Controlling the volume per atom of AlAs (zinc blende) by strain along [001] under uniaxial stress

For AlAs (zinc blende), we seek the strain along [001] under uniaxial stress at which the volume per atom comes to 21.87 Å³ within 0.01 Å³, using GFN1-xTB calculations in tblite 0.8.0. Calculations are available only at 0, +1.5, +3 and +4.5 %, so the answer must be chosen from these settings.

At +1.5 %, the starting point, the result is 21.79 Å³. It is known that stretching a crystal usually gives it more volume. The present value is too low, so the search moves to +4.5 % and obtains 21.96 Å³. A straight line through the two latest results gives about +2.9 % for the target. The nearest available setting, +3 %, yields 21.87 Å³. The target is reached at +3 %, where the value is 21.87 Å³. In all, three runs were needed.

For reference, the runs described above are listed below in the order of execution.

| strain (%) | volume per atom (Å³) |
|---|---|
| 1.5 | 21.79 |
| 4.5 | 21.96 |
| 3 | 21.87 |